Finding the biaxial strain in the (0001) plane that gives LiAg3 (P6_3/mmc) a chosen volume per atom

What biaxial strain in the (0001) plane brings the volume per atom of LiAg3 (P6_3/mmc) to 16.24 Å³? We accept anything within 0.03 Å³ and find it with PBEsol calculations in GPAW 26.7.0. The list of possible settings is short: 0, +1, +2 and +3 %. Nothing outside that list can be run.

First we try +2 %. The result is 16.38 Å³. The result is too high. It helps to recall that stretching a crystal usually gives it more volume. Following that, we try +1 %, which gives 16.22 Å³.

This one is on target: +1 % gives 16.22 Å³. In all, we needed two runs. For the record, an interpolation between runs puts exactly 16.24 Å³ at roughly +1.12 %.